### Identification of a crystal with a specified band gap among crystals that contain aluminium

This search concerns 9 crystals that contain aluminium, of which one with a band gap within 0.040 eV of 4.333 eV is to be found. Each candidate is evaluated separately in SIESTA 5.4.2 with PW91.

The formation energy of each candidate is known from earlier calculations and is listed below.

| candidate | structure | formation energy (eV/atom) |
|---|---|---|
| Al2CuAg | Imm2 | -0.068 |
| Al7Sb4P3 | R3m | -0.335 |
| AlGaInSb3 | Imm2 | -0.168 |
| Al3Sb2As | I-4m2 | -0.307 |
| AlInSbAs | P3m1 | -0.259 |
| ScAlO3 | R32 | -3.398 |
| TiAl2Ag | P4/mmm | -0.308 |
| Y2Al5InN8 | R-3m | -1.169 |
| AlIn2BN4 | P3m1 | -0.330 |

In earlier results for crystals that contain aluminium, the formation energy and the band gap mostly move in opposite directions: a higher formation energy goes with a smaller band gap. This trend is used in selecting the next candidate.

A first calculation for Al7Sb4P3 gave a band gap of 0.380 eV. Being below the target, the result points to a lower formation energy. For ScAlO3 (formation energy -3.398 eV/atom), the calculation gave 4.343 eV. The result lies within the tolerance, and the crystal is taken as the one that was looked for.